# Which pressure gives NaCl (rock salt) the wanted heat capacity at 300 K

At which pressure does the heat capacity at 300 K of NaCl (rock salt) reach 24.3 J/(K·mol of atoms), within 0.1 J/(K·mol of atoms)? This is answered with PBEsol calculations in Quantum ESPRESSO 7.5. Calculations can be carried out only at the following settings: 0, 2, 4 and 6 GPa.

The search starts at 0 GPa, which gives 25.3 J/(K·mol of atoms). With the first run at the end of the available range and its result too high, all remaining candidates lie on one side. 4 GPa is tried next and gives 24.1 J/(K·mol of atoms). The results at 0 GPa and 4 GPa lie on either side of the target. A run at 2 GPa, between them, gives 24.6 J/(K·mol of atoms). Results for the neighbouring settings 2 GPa and 4 GPa lie on either side of the target of 24.3 J/(K·mol of atoms), and both miss the tolerance. Closest is 4 GPa, which gives 24.1 J/(K·mol of atoms). A linear estimate between the two puts the target at about 3.2 GPa.

The table below gives every run from this study in the order it was carried out.

```
pressure (GPa)  isobaric heat capacity at 300 K (J/(K·mol of atoms))
0                                                               25.3
4                                                               24.1
2                                                               24.6
```